Using SCAN in GPAW 26.7.0, the density of states near the Fermi level was calculated for one candidate at a time, to find which of 10 crystals that contain carbon reaches 0.212 states/eV per atom, within 0.010 states/eV per atom. Structures were relaxed with PBE first, and the properties were then calculated on those fixed structures with a different method. For each candidate the mean atomic mass is already known. It is listed here.

```
candidate,structure,mean atomic mass (u)
Si3C,P3m1,24.1
Si2GeC,P-4m2,35.2
TaNbC2,P-6m2,74.5
TaC,rock salt,96.5
Ge2Pb5C,Pm,149.2
GePb2C,P3m1,124.8
GeSn2C,P3m1,80.5
Cd3TeC,Pmmm,95.4
GePb3C2,I-4m2,119.7
ZrHfC2,P4/mmm,73.4
```

Earlier data on crystals that contain carbon point the way here. Those with a higher mean atomic mass mostly show a higher density of states near the Fermi level.

1. First in line is GePb3C2. Its density of states near the Fermi level is 0.233 states/eV per atom.
2. That is too high, so a crystal with a lower mean atomic mass comes next: TaC, with a mean atomic mass of 96.5 u. It gives 0.303 states/eV per atom.
3. Here TaC moved the result away from the target, against expectation from the rule of thumb. The mean atomic mass alone does not settle it, and we go on. Since the value is too high, the next candidate should have a lower mean atomic mass. That is GeSn2C, at 80.5 u, and it yields 0.211 states/eV per atom.

This crystal is the one we were looking for, so the search stops here.